Ni6SiGe (P4/mmm): the biaxial strain in the (001) plane that gives a density of 8.824 g/cm³ within 0.020 g/cm³ is sought. Each run uses PBEsol in VASP 6.6.1. Only -3.6, -2.4, -1.2 and 0 % are open for calculation.

At −2.4 % the result is 9.029 g/cm³. Current result: too high. Because stretching a crystal usually lowers its density, 0 % is the setting to try next. The run gives 8.815 g/cm³.

This result is close enough to 8.824 g/cm³, and the search ends. An interpolation puts exactly 8.824 g/cm³ at roughly −0.10 %.